At what strain along [0001] under uniaxial stress does the minimum direct gap of BiFeO3 (R3c) reach 0.805 eV, within 0.007 eV? Calculations with PBEsol in GPAW were used to find out. Calculations are available only at the following settings: -2, -1, 0, +1 and +2 %.

A first calculation at +1 % yields 0.889 eV. That is too high, and one run alone does not show which way to move, so a second run was made at -1 %. It gives 0.828 eV. A straight-line estimate through the last two runs lands at about -1.8 %. Since -2 % is the nearest available setting, that was run next, giving 0.791 eV. No setting reaches the target within the tolerance. The target of 0.805 eV lies between the results for -2 % and -1 %, which are neighbours, but neither is close enough. The nearer one is -2 %, with 0.791 eV. A straight line between the two results would hit the target at about -1.6 %.